Dependence of the band gap of ZnS (zinc blende) on shear strain ε_xy

For ZnS (zinc blende), the shear strain ε_xy is sought at which the band gap comes to 1.89 eV, with a tolerance of 0.01 eV. The runs are PBE calculations performed in the unnamed plane-wave code. The set of settings at which runs are possible is limited to 0, +0.29, +0.57, +0.86, +1.14, +1.43, +1.71 and +2 %.

At +0.86 %, the first calculation yields 1.97 eV. This is too high, and a single run does not show in which direction to move. A second run is therefore made at +1.14 %, giving 1.95 eV. A straight line through the last two runs reaches the target at about +1.98 %. The nearest available setting, +2 %, gives 1.89 eV. The result is within the tolerance, so the search is complete after three runs.